At which pressure does the mean nearest-neighbour distance of Al4C3 (R-3m) reach 1.904 Å, within 0.003 Å? PET-OMAD-S calculations in UPET 0.3.1 answer this. The available settings are 0, 5, 10, 15 and 20 GPa, and no others.

We start at 10 GPa and obtain 1.931 Å. The current result is too high. Because pressure usually brings the atoms closer together, the step goes to 15 GPa. It gives 1.916 Å. From a straight line through the last two points, the target lies at about 19.0 GPa. At 20 GPa, the nearest available setting, the run gives 1.903 Å. That meets the target 1.904 Å within the tolerance. Search complete after three runs.

For reference, the following table collects the runs described above in the order in which they were made.

```
pressure (GPa),mean nearest-neighbour distance (Å)
10,1.931
15,1.916
20,1.903
```